Which of the 16 crystals of space group Pmm2 has a longitudinal speed of sound of 6.790 km/s, within 0.100 km/s, is found by calculating candidates in turn with PET-OMat-S in UPET 0.3.1.

Known in advance for every candidate: the mean atomic mass.

```
candidate    mean atomic mass (u)
FeAg3                        94.9
TaGaCd2P4                    74.9
CdHgSeS                     106.0
Fe2Ni4PtIr                   91.7
AlGaIn2AsP3                  61.8
TiWO5                        44.5
Nb3Co2NiRu6                  88.5
TaVN2                        65.0
Co2NiIr                      92.2
FeCoPt2                     126.2
W3Mo5N8                      71.5
Nb5VCoRh                     84.7
CoCu5AgPt                    85.0
AlGaSbN                      58.1
ZrVN2                        42.5
Co4Ni5Cu3                    60.0
```

Among crystals of space group Pmm2, a higher mean atomic mass has mostly gone with a lower longitudinal speed of sound in earlier results. The search uses this as a guide.

First candidate: FeAg3, with 3.857 km/s.

The value is below the target. The next candidate, AlGaSbN, has a lower mean atomic mass of 58.1 u and yields 4.442 km/s.

To raise the result, ZrVN2 is taken next, with a lower mean atomic mass of 42.5 u. It gives 8.408 km/s.

From the last two results, a straight line places the target near a mean atomic mass of 48.9 u. Nearest among those left: TiWO5 (44.5 u). Result: 6.753 km/s.

The result is within the tolerance, so this is the crystal that was looked for.